The question is this. At which pressure does the minimum direct gap of GaBSbP (P3m1) reach 0.921 eV, within 0.010 eV? Calculations with PBEsol in PySCF will answer it. Calculations are available only at the following settings: 0, 1.5, 3 and 6 GPa.

A first calculation at 6 GPa yields 1.013 eV. The value from the first run is too high. That run used the outermost setting, so nothing lies further in that direction. We therefore turn to 3 GPa, and obtain 0.922 eV. The result is close enough to 0.921 eV. The search is complete after two runs.